The question is which of 11 crystals that contain oxygen has a volume per atom of 10.13 Å³, within 0.30 Å³. The volume per atom is calculated with PBEsol in the unnamed plane-wave code, one candidate at a time.

For every candidate, the mean atomic mass is already available. The list follows.

| candidate | mean atomic mass (u) |
|---|---|
| Al2O3 (R-3) | 20.39 |
| SiGe2SnO8 (Cmmm) | 35.00 |
| SrCuSO (Cmcm) | 49.81 |
| ZrO2 (Pbcn) | 41.07 |
| IrW3O8 (Immm) | 72.64 |
| BaSrZn2S2O2 (Amm2) | 56.48 |
| LuHO2 (Pa-3) | 51.99 |
| Mg2HfSiO6 (R3) | 35.12 |
| YAlO3 (P6_3/mmc) | 32.78 |
| Y2GaInO6 (P-6m2) | 45.83 |
| Ba2HfTiO6 (P4/mmm) | 59.70 |

For crystals that contain oxygen, earlier data link mean atomic mass and volume per atom. A higher mean atomic mass mostly comes with a larger volume per atom. The search follows this link.

The first crystal tried is SiGe2SnO8, with a volume per atom of 9.66 Å³. The value is too low. The next crystal, Mg2HfSiO6, has a higher mean atomic mass of 35.12 u. The result is 9.96 Å³. This crystal meets the target. No further candidates were checked.